### Searching among crystals that contain germanium for a target minimum direct gap

This section identifies a crystal among 12 crystals that contain germanium whose minimum direct gap equals 2.43 eV within 0.10 eV. Each candidate is calculated in turn with PBEsol in the unnamed plane-wave code.

Earlier calculations give the following values of mean nearest-neighbour distance for the candidates.

| candidate | structure | mean nearest-neighbour distance (Å) |
|---|---|---|
| HfSi2Ge3N8 | Pm | 1.7929 |
| Ge3P2N2 | P2_1/m | 1.9948 |
| ZrGeO4 | I4_1/a | 1.8398 |
| Cs4GeSnCl12 | R-3m | 2.6575 |
| Sr2SiGeO6 | Fm-3m | 1.9885 |
| GeSnO4 | P6_3 | 1.7727 |
| GeSn3O8 | P312 | 1.8527 |
| Si3GeO8 | P312 | 1.6249 |
| Si4GeSn | P-1 | 2.3918 |
| Si2Ge3Sn | I-4m2 | 2.4514 |
| Ge3Se4O2 | P1 | 2.0532 |
| Si13Ge | R3 | 2.3540 |

The choice of candidates follows a trend seen in earlier results for crystals that contain germanium. In these, a larger mean nearest-neighbour distance usually comes with a smaller minimum direct gap.

1. For GeSnO4, the first candidate, the calculation gives 2.56 eV.
2. Since the result is too high, the next candidate has a larger mean nearest-neighbour distance. HfSi2Ge3N8 (1.7929 Å) gives 2.39 eV.

The value matches the target of 2.43 eV within the tolerance, so this crystal ends the search after two runs.